# Finding the biaxial strain in the (0001) plane that gives ZrHf3Se4S4 (P3m1) the band gap I want

To find the biaxial strain in the (0001) plane at which ZrHf3Se4S4 (P3m1) has a band gap of 0.635 eV (within 0.009 eV), I ran a series of PBE+D3(BJ) calculations with GPAW. We can run the calculation at 0, +0.8, +1.6 and +2.4 % and at no other setting.

The first run, at 0 %, gives 0.482 eV. The first run used the setting at the very end of the range, and its result was too low, so the search continued with the settings on the only side left, beginning with +1.6 %. It gave 0.630 eV. That falls within the tolerance, so no further runs are needed.